## In search of the right biaxial strain in the (001) plane: the mean nearest-neighbour distance of CdPb3S4 (Pmmm)

At which biaxial strain in the (001) plane does the mean nearest-neighbour distance of CdPb3S4 (Pmmm) come to 2.9273 Å, within 0.0020 Å? I tried to answer this with revPBE calculations in VASP. Only the following settings could be computed: -1, 0, +1 and +2 %.

My first run, at 0 %, gives 2.9072 Å.

So far the value was too low. It is well established that stretching a crystal usually moves its atoms apart, so the next setting to try was +1 %, and it gave 2.9171 Å.

The linear estimate from the last two runs is about +2.0 %. The nearest setting I can use is +2 %, which gives 2.9265 Å.

This falls within the tolerance, and I stopped there.